The biaxial strain in the (0001) plane that gives MoTe2 (P6_3/mmc) a chosen density

The search varies the biaxial strain in the (0001) plane until the density of MoTe2 (P6_3/mmc) matches 7.247 g/cm³ within 0.020 g/cm³, using optB88-vdW in SIESTA. Only the settings -1.5, -0.75, 0, +0.75 and +1.5 % are available for this search.

Starting at 0 %, the calculation gives 7.323 g/cm³. The value so far is too high. Since stretching a crystal usually lowers its density, the search moves to +0.75 %, which gives 7.242 g/cm³. With this result inside the tolerance, the search concludes after two runs. An interpolation between the runs puts the exact value of 7.247 g/cm³ near +0.704 %.